Using UPET 0.3.1 at the PET-OMat-S level, I search for the thickness of a film with (100) faces that brings the mean nearest-neighbour distance of FeCo8 (I4/mmm) to 2.3401 Å, with a tolerance of 0.0050 Å. Only the settings 3.7, 7.4, 11.1 and 14.8 Å could be computed, so the answer has to be chosen from among them.

A first calculation at 7.4 Å results in 2.4044 Å. This is too high, and a single run does not show which direction to take, so I run a second calculation at 14.8 Å. It gives 2.4299 Å.

The last step went in the wrong direction, so I turn to 3.7 Å, on the other side. This gives 2.3378 Å. The result agrees with 2.3401 Å within the tolerance, which concluded the search. In total I made three runs.